Finding the biaxial strain in the (0001) plane that gives PtMoTe4 (P-6m2) a set volume per atom

The task: find the biaxial strain in the (0001) plane that gives PtMoTe4 (P-6m2) a volume per atom of 25.723 Å³, within 0.040 Å³. We calculate with rev-vdW-DF2 in VASP 6.6.1. The runs exist for -2, -1, 0, +1 and +2 %, and for no other settings.

At +2 % the calculation gives 26.000 Å³. Our current result is too high. Because stretching a crystal usually gives it more volume, we choose 0 % next. That run gives 25.487 Å³. We draw a straight line through the last two results. It hits the target near +0.9 %. We run at +1 %, the closest setting, and get 25.713 Å³. This is close enough. We end the search here.

The table lists every run above in the order it was made.

| strain (%) | volume per atom (Å³) |
|---|---|
| 2 | 26.000 |
| 0 | 25.487 |
| 1 | 25.713 |